### Selecting from crystals that contain silver a crystal with a chosen Young's modulus

Among 9 crystals that contain silver, we look for one whose Young's modulus is 56.08 GPa, to within 2.00 GPa. Each candidate is calculated in turn with PET-OMAD-S, using UPET.

Previous calculations provide the formation energy for all candidates. They are shown in the table that follows.

| candidate | structure | formation energy (eV/atom) |
|---|---|---|
| K4Ag2AsP | C2/m | -0.35 |
| Cu5AgSn2 | Pm | 0.01 |
| CuAg3Au2Sn6 | R-3 | -0.08 |
| BaHfAg2Sb4 | P4mm | -0.41 |
| Mg4Ag3AuSb4 | P-43m | -0.29 |
| InCuAgPd | P3m1 | 0.00 |
| CuAgHgPbS4 | I-4 | -0.18 |
| BaTiAg2Sb4 | P4mm | -0.34 |
| AgIr3 | P4/mmm | 0.18 |

Within crystals that contain silver, earlier results show a higher formation energy mostly paired with a higher Young's modulus, and this is what guides the choice here.

1. The search starts with Mg4Ag3AuSb4. Its Young's modulus is 45.30 GPa.
2. Too low. Following the rule of thumb, we choose CuAgHgPbS4, whose formation energy of -0.18 eV/atom is higher, and find 43.86 GPa.
3. Against expectation, CuAgHgPbS4 ends up further from the target. The formation energy is a guide, not a law, and the search continues. Since the value is too low, the next candidate is CuAg3Au2Sn6, with a higher formation energy of -0.08 eV/atom. Its result is 56.34 GPa.

Its result lies within the tolerance of the target, so this is the crystal sought, found after three runs.